At which share of Bi replaced by Sb does the density of NiBi (NiAs type) reach 9.4 g/cm³, within 0.1 g/cm³? Calculations with PBEsol in VASP 6.6.1 answer this. The data set covers 0, 16.7, 50, 83.3 and 100 % and no other settings.

Run 1 is at 16.7 %. The result is 11.3 g/cm³.

This is above the target, and the direction is not yet known. The next run is at 50 % and gives 10.4 g/cm³.

The last two runs give a linear estimate of about 87 %. The next run is at 83.3 %, the nearest available setting. It gives 9.4 g/cm³.

The result is within the tolerance, so no further run is needed.